Using Quantum ESPRESSO with PBEsol, we look for the pressure at which the longitudinal speed of sound of Ag (fcc) comes to 4.172 km/s, to within 0.030 km/s. Sampling is restricted to 0, 3, 6 and 9 GPa, with nothing in between.

At 0 GPa, the first run gives 3.958 km/s. A first run at the outermost setting fell short, giving a value that was too low. Settings on the opposite side are all that remain. At 6 GPa, the result is 4.350 km/s. A straight line through the last two runs reaches the target at about 3.3 GPa. The nearest available setting, 3 GPa, gives 4.165 km/s. This falls within the tolerance, so the search for 4.172 km/s ends with three runs.